# Finding a crystal with a given maximum zone-centre phonon frequency without LO shift among crystals with the antifluorite structure

Among 9 crystals with the antifluorite structure, we look for a maximum zone-centre phonon frequency without LO shift of 447.38 cm⁻¹ with a tolerance of 9.00 cm⁻¹. The maximum zone-centre phonon frequency without LO shift of each candidate is calculated with HISS in the unnamed plane-wave code, one at a time.

For every candidate, the mean atomic mass is already known. It is listed in the table below.

| candidate | mean atomic mass (u) |
|---|---|
| Al2Co | 37.6 |
| Be2Si | 15.4 |
| In2Pd | 112.0 |
| In2Rh | 110.8 |
| Cd2Si | 84.3 |
| In2Au | 142.2 |
| In2Ag | 112.5 |
| Mg2Si | 25.6 |
| Zn2Si | 52.9 |

The choice is guided by earlier results for crystals with the antifluorite structure. In these, the crystals with a higher mean atomic mass mostly have a lower maximum zone-centre phonon frequency without LO shift.

The first calculation is for In2Pd and gives 153.20 cm⁻¹.

To raise the result, we choose a lower mean atomic mass. The candidate Be2Si (15.4 u) gives 451.79 cm⁻¹.

This crystal meets the target of 447.38 cm⁻¹ within the tolerance. The search ends here, after two runs.